### Searching crystals that contain copper for a wanted mean nearest-neighbour distance

This search asks which of 12 crystals that contain copper reaches a mean nearest-neighbour distance of 2.6485 Å, within 0.0300 Å. We use optB88-vdW in CP2K 2026.2 and calculate one candidate at a time.

For each candidate we already know the mean atomic mass, as the following table shows.

| candidate | structure | mean atomic mass (u) |
|---|---|---|
| InCuTe2 | I-42d | 108.4 |
| NiCu5 | C2/m | 62.7 |
| CuSbTe2 | R3m | 110.1 |
| Al5CuSe8 | F-43m | 59.3 |
| AlCu | WC type | 45.3 |
| CsRbHf2Cu2N4 | I-42m | 75.8 |
| AlCuAgPt | Pmmm | 98.4 |
| Cu2ZnSnS4 | I-42m | 54.9 |
| CuRu | WC type | 82.3 |
| LaCuO2 | R-3m | 58.6 |
| CuRhO2 | R-3m | 49.6 |
| Ga5CuSe8 | F-43m | 74.6 |

Our choice was guided by earlier results for crystals that contain copper, which show that those with a higher mean atomic mass mostly also have a larger mean nearest-neighbour distance. The calculation for CsRbHf2Cu2N4, the first candidate, gives 2.2890 Å. Since we are below the target, we look for a higher mean atomic mass. For InCuTe2 it is 108.4 u, and the result is 2.6916 Å. This is too high, so we next take a crystal with a lower mean atomic mass: AlCuAgPt, whose mean atomic mass is 98.4 u. It gives 2.6719 Å. This crystal fulfils the target of 2.6485 Å. It is the one we were looking for, found after three runs.